The aim of this search is to find the biaxial strain in the (0001) plane at which the volume per atom of TiSiC2 (P3m1) reaches 11.637 Å³, within 0.020 Å³. Each run is a PET-OMAD-S calculation in UPET. The set of settings for which runs can be carried out is fixed to -0.8, 0, +0.8 and +1.6 %.

A first run is made at −0.8 %. It gives 11.503 Å³. The next setting follows from the fact that stretching a crystal usually gives it more volume. Since the value so far is too low, the run is made at +0.8 %, and the result is 11.744 Å³. A straight line through the last two runs reaches the target at about +0.09 %. The nearest available setting is 0 %, which gives 11.626 Å³. With this result inside the tolerance, the workflow stops, having used three runs in total.